At which strain along [0001] under uniaxial stress does the transverse strain of Sc2AlInN4 (R-3m) reach 0.401 %, within 0.040 %? We answer this with calculations using PBEsol in Quantum ESPRESSO. The available settings are -2, -1, +1 and +2 %. Values between them cannot be run.

We start at +1 %. The result is -0.181 %. The next run uses -2 % and gives 0.399 %. This choice follows from two facts: the value so far is too low, and a crystal that is stretched in one direction usually shrinks across it. The result meets the target of 0.401 % within the tolerance. The search stops here.